## Finding the biaxial strain in the (0001) plane that gives GaAgO2 (P6_3/mmc) a chosen maximum zone-centre phonon frequency without LO shift

In this part I wanted to find out at which biaxial strain in the (0001) plane the maximum zone-centre phonon frequency without LO shift of GaAgO2 (P6_3/mmc) reaches 661.09 cm⁻¹, within 1.00 cm⁻¹. To answer this I ran calculations with PBE in VASP. I could only run the calculations at -3.6, -2.4, -1.2 and 0 %.

My first run, at -3.6 %, gave 671.72 cm⁻¹. Since I had started at one end of the range and the result was too high, I could only move in one direction. I chose -1.2 % next, and it gave 658.50 cm⁻¹. Because the target fell between the values at -3.6 % and -1.2 %, I picked -2.4 % as a point in between, which gave 665.16 cm⁻¹. I found no setting that works. The neighbouring settings -2.4 % and -1.2 % give results on either side of 661.09 cm⁻¹, yet both are outside the tolerance. Of the two, -1.2 % comes closest with 658.50 cm⁻¹, and a linear estimate puts the target at about -1.7 %.